The question is which of 11 crystals of space group Cm has a volume per atom of 23.1 Å³, within 0.7 Å³. The volume per atom is calculated for one candidate at a time with LDA in CP2K.

Values of mean atomic mass, already available for each candidate, are as follows.

| candidate | mean atomic mass (u) |
|---|---|
| Al3GaInBN6 | 30.0 |
| Si4GeSn2C | 54.3 |
| AlGa3In2N6 | 45.8 |
| Si7SnC8 | 25.7 |
| AlGaIn2SbAs3 | 84.1 |
| Zn5HgTe6 | 107.8 |
| Ge2Bi2Te3Se2 | 122.7 |
| MgZn2CdSe4 | 72.9 |
| Si3Ge5SnPb | 77.3 |
| Si7Ge3C2 | 36.5 |
| MgZn2CdSe3S | 67.1 |

The choice of the next candidate is guided by earlier results for crystals of space group Cm, in which a higher mean atomic mass is mostly accompanied by a larger volume per atom.

The first calculation concerns AlGa3In2N6. Its volume per atom comes out at 12.3 Å³. As the value is too low, a candidate with a higher mean atomic mass is selected, namely AlGaIn2SbAs3, with 84.1 u. Its result is 26.3 Å³. From the last two results, a straight line gives a mean atomic mass of about 75.3 u as the estimate for the target. The candidate closest to it among those remaining is Si3Ge5SnPb (77.3 u), for which the calculation gives 23.3 Å³. With this result inside the tolerance, the search identifies this crystal as the one sought.